The task is to pick out, among 15 crystals that contain niobium, one with a formation energy of −1.1018 eV/atom, within 0.1000 eV/atom. Each candidate is calculated in turn with MACE-MPA-0 in MACE 0.3.16. For every candidate, the mean nearest-neighbour distance is known from previous calculations, as the following table shows.

```
candidate,structure,mean nearest-neighbour distance (Å)
ZrNbGeO6,P3m1,2.04
Ta3Nb3Pb2,R32,2.75
NbCrN2,R-3m,2.10
Nb2Co3Pt3,P-4m2,2.69
ScNbO4,P2_1/c,2.02
Nb2As3P,C2/m,2.58
Nb2O5,Pbam,1.88
ZrHfTa2Nb2N6,Cm,2.20
Nb2RuWC4,Pmm2,2.21
TiNbO4,P2_1,2.04
NbMoB4,Pmmm,2.00
Nb3AlCo8,C2/m,2.48
HfTi2NbO8,P-4m2,1.97
Ba3ZrNbSnO9,Amm2,2.25
ZrHfNb2O8,P422,2.03
```

Past results for crystals that contain niobium suggest that a larger mean nearest-neighbour distance mostly comes with a higher formation energy. The search leans on that tendency when picking candidates.

1. To start with, ScNbO4 is calculated and gives −3.0400 eV/atom.
2. Since the value is below the target, the search moves to a crystal with a larger mean nearest-neighbour distance, namely Nb3AlCo8 (2.48 Å), which gives −0.1963 eV/atom.
3. Following a straight line through the last two points leads to a mean nearest-neighbour distance of about 2.33 Å. The best match left is Ba3ZrNbSnO9, with 2.25 Å, and the calculation returns −2.8811 eV/atom.

The search closes here with nothing found. The results so far, read together with the rule that guided each choice, place the wanted mean nearest-neighbour distance between 2.25 Å and 2.48 Å. No candidate left to try lies in that range, and the closest any result came was Nb3AlCo8's −0.1963 eV/atom.